The biaxial strain in the (0001) plane is adjusted until the maximum zone-centre phonon frequency without LO shift of GaSe (P-6m2) lies within 1 cm⁻¹ of 313 cm⁻¹. Each run uses LDA as implemented in CP2K 2026.2. Runs could be carried out at 0, +1.2, +2.4 and +3.6 % and at no other setting.

At +1.2 %, the result is 309 cm⁻¹. The result lies below the target. To find the direction, a second run follows at 0 %, giving 313 cm⁻¹. This value is within the tolerance. The search ends after two runs.